The target is a density of 3.40 g/cm³ for K2LuAgCl6 (Fm-3m), within 0.02 g/cm³. The setting to vary is pressure. Each run uses PBE+D3 in CP2K. The settings at which a calculation may be performed are restricted to 0, 1, 2 and 4 GPa.

At 0 GPa, the first run yields 3.31 g/cm³. So far the result was too low. It is known that pressure raises the density. That pointed to 2 GPa as the next setting. The run gave 3.49 g/cm³. Draw a straight line through the last two results. It meets the target near 1.0 GPa. The closest setting is 1 GPa, which gives 3.40 g/cm³. The target is met within the tolerance. That ends the search after three runs.